Goal: among 9 crystals with the zinc-blende structure, find one with an effective hole mass of 0.321 mₑ, within 0.007 mₑ. Effective hole mass is calculated one candidate at a time with TPSS in VASP.

Earlier calculations supply band gap for all candidates, listed below.

| candidate | band gap (eV) |
|---|---|
| AlAs | 1.54 |
| BAs | 1.19 |
| BN | 4.45 |
| GaN | 1.55 |
| CdSe | 0.71 |
| AlP | 1.68 |
| InP | 0.59 |
| ZnSe | 1.46 |
| CdS | 1.24 |

Guide for the selection: in earlier results for crystals with the zinc-blende structure, band gaps and effective hole masses mostly rise together. Starting point AlP, result 0.364 mₑ. The result is above target, so BAs, with a smaller band gap of 1.19 eV, is next. It gives 0.228 mₑ. Line through the last two results: band gap ≈ 1.53 eV. Nearest candidate left is AlAs at 1.54 eV. It gives 0.250 mₑ. This lies below the target. A crystal with a larger band gap is tried next: GaN, at 1.55 eV. The result is 0.322 mₑ. This crystal is the one the search was looking for.